### Adjustment of pressure toward a set volume per atom for Si5Sn2C (Cmm2)

The volume per atom of Si5Sn2C (Cmm2) was to be brought to 20.21 Å³, within 0.05 Å³, by choosing the pressure. Each run used PBE+D3 in CP2K 2026.2. Runs were possible only at 0, 1, 2, 3 and 4 GPa.

The search started at 0 GPa, which gave 20.71 Å³. It is known that pressure lowers the volume per atom. Because the current value was too high, 1 GPa was chosen next. It gave 20.46 Å³. A straight line through the two latest runs gave about 2.0 GPa for the target, so the next run was at 2 GPa, the closest available. It gave 20.23 Å³. The tolerance was met at this point, and the search for 20.21 Å³ was complete.